For LaSi (Pnma), the pressure is varied until the lattice parameter a is within 0.007 Å of 8.290 Å. All runs use PBEsol in VASP. The data set contains runs at 0, 1, 2, 3 and 4 GPa and at no other settings.

At 4 GPa, the first calculation yields 8.220 Å.

3 GPa is chosen next. The value so far is too low, and pressure usually shortens the lattice parameters. The run with 3 GPa gives 8.252 Å.

A linear estimate based on the last two runs gives 1.8 GPa. The closest available setting is 2 GPa. It yields 8.286 Å.

The result matches 8.290 Å within the tolerance. The search ends after three runs.